This entry determines, by calculations with PBEsol in Quantum ESPRESSO, the biaxial strain in the (0001) plane that brings the band gap of AlGa7P8 (P3m1) to 1.15 eV within 0.01 eV. The available runs are limited to the settings -3, -2, -1 and 0 %.

The initial run is made at -3 % and gives 1.03 eV.

The search began at the end of the range. That first value was too low. So the remaining settings all lie on one side. Next comes -1 %, which gives 1.24 eV.

A straight line through the last two runs reaches the target at about -1.9 %. The nearest available setting, -2 %, gives 1.15 eV.

That result lies within the tolerance, and the search is complete.

All runs are summarised in the table below, in chronological order.

```
strain (%)  band gap (eV)
-3                   1.03
-1                   1.24
-2                   1.15
```